Screening crystals of three elements by minimum direct gap

Among 12 crystals of three elements, we look for one with a minimum direct gap of 4.04 eV, to within 0.30 eV. Each candidate is calculated in turn, with G0W0@PBE in ABINIT 10.8.3. Before these calculations, the crystal structures were relaxed with a different method, PBE.

Each candidate's mean atomic mass is known in advance, and the table lists it.

```
candidate                   mean atomic mass (u)
YGaSb2 (P3m1)                              100.5
CsPbBr3 (cubic perovskite)                 116.0
Al2GaN3 (P3m1)                              27.6
RbAu3O2 (P-3m1)                            118.1
NaLiCl2 (P4/mmm)                            25.2
KBrO3 (R3m)                                 33.4
ScBiO3 (P3m1)                               60.4
GaAlAs2 (P3m1)                              61.6
AlBN2 (P-4m2)                               16.5
RbGeI3 (cubic perovskite)                  107.8
CaMgF4 (Cmmm)                               23.4
GaAlN2 (P3m1)                               31.2
```

We can use a trend from earlier results. For crystals of three elements, the minimum direct gap is mostly smaller where the mean atomic mass is higher.

First up is CaMgF4, with a minimum direct gap of 10.53 eV.

Since the result is above the target, we pick YGaSb2, with a higher mean atomic mass of 100.5 u. Result: 0.59 eV.

By a linear estimate, the target should sit at a mean atomic mass near 73.7 u. So we try GaAlAs2, whose mean atomic mass of 61.6 u is closest, and obtain 1.09 eV.

Too low, so we move to a lower mean atomic mass and try Al2GaN3 (27.6 u), which gives 3.96 eV.

This crystal meets the target, and we stop after four runs.